## Identification among crystals of space group P6_3mc that contain sulfur of a crystal with a given density

The question addressed here is which of 10 crystals of space group P6_3mc that contain sulfur reaches a density of 4.194 g/cm³, with a tolerance of 0.100 g/cm³. It is answered by calculating the density with r2SCAN+D3(BJ)-ATM in the unnamed plane-wave code, candidate by candidate.

The table below gives the known mean atomic mass for every candidate.

\begin{tabular}{lr}
\hline
candidate & mean atomic mass (u) \\
\hline
InS & 73.4 \\
MoSeS & 69.0 \\
WSeS & 98.3 \\
SnS2 & 60.9 \\
AlS & 29.5 \\
ZnS & 48.7 \\
GaS & 50.9 \\
ZnIn2S4 & 60.5 \\
MgS & 28.2 \\
CuS & 47.8 \\
\hline
\end{tabular}

In earlier results for crystals of space group P6_3mc that contain sulfur, those with a higher mean atomic mass have, for the most part, a higher density. The selection of candidates takes this into account. For the first candidate, InS, the calculation yields 4.583 g/cm³. That is too high, so the next candidate has a lower mean atomic mass: MoSeS, at 69.0 u. It gives 5.917 g/cm³. The result for MoSeS runs against the expected trend, moving away from the target. The mean atomic mass therefore offers only partial guidance, and the search continues. With the value too high, ZnS is chosen next for its lower mean atomic mass of 48.7 u. The calculation returns 4.180 g/cm³. With this result inside the tolerance, the crystal sought has been found after three runs.